We search for the biaxial strain in the (0001) plane that brings the minimum direct gap of SiC (wurtzite) to 3.70 eV ± 0.02 eV, using PBE in ABINIT 10.8.3. No settings other than 0, +1, +2 and +3 % can be run.

The search begins at +3 %, with a result of 3.57 eV. At the end of the range, the first run fell short of the target. That leaves the settings on one side only. With +2 %, the result is 3.70 eV. With the result this close to 3.70 eV, within the tolerance, no further runs are needed. The search took two runs.